## The biaxial strain in the (11-20) plane at which Zn2SiSnO6 (R3) reaches a target minimum direct gap

For Zn2SiSnO6 (R3), we search for the biaxial strain in the (11-20) plane that gives a minimum direct gap of 2.363 eV within 0.030 eV. The calculations use SCAN+rVV10 in VASP. Before these calculations, the crystal structures are relaxed with r2SCAN. Calculations are possible at 0, +1.2, +2.4 and +3.6 % and at no intermediate or further settings.

A first calculation at 0 % gives 2.767 eV. A first result above the target at the outermost setting leaves only one direction open. The search therefore turns to +1.2 % and finds 2.577 eV. The last two runs, joined by a straight line, point to about +2.6 %. At +2.4 %, the nearest available setting, the result is 2.379 eV. The result meets the target within the tolerance, and the search stops after three runs.